Which biaxial strain in the (0001) plane gives Sc2AlInO6 (R3) a volume per atom of 10.804 Å³, within 0.030 Å³? Runs with r2SCAN in VASP 6.6.1 settle it. The search is limited to -2, -1, 0, +1 and +2 %, as runs at other settings are not possible.

Starting at -1 % gives 10.942 Å³. The value so far is too high. Since stretching a crystal usually gives it more volume, the next setting is -2 %. It gives 10.819 Å³. This meets the target of 10.804 Å³ within the tolerance, and the search ends after two runs.